The aim is to find, among 8 crystals of space group I4_1/a, one with a mean nearest-neighbour distance of 2.3609 Å to within 0.0200 Å. Each candidate is calculated in turn with r2SCAN in the unnamed plane-wave code. The known mean atomic mass of all candidates is listed in the following table.

| candidate | mean atomic mass (u) |
|---|---|
| AgIO4 | 49.79 |
| YVO4 | 33.97 |
| NbBiO4 | 60.98 |
| CaWS4 | 58.69 |
| BaWS4 | 74.90 |
| ScVO4 | 26.65 |
| MgMoO4 | 30.71 |
| ZrSnO4 | 45.66 |

In earlier results for crystals of space group I4_1/a, the mean atomic mass and the mean nearest-neighbour distance mostly rose together, with a higher mean atomic mass matching a larger mean nearest-neighbour distance. This informs which candidate comes next.

We begin with MgMoO4, which gives 1.8511 Å.

To raise the value, the next candidate has a higher mean atomic mass. This is BaWS4 at 74.90 u, giving 2.3694 Å.

This crystal falls within the tolerance and is therefore the match. The search took two runs.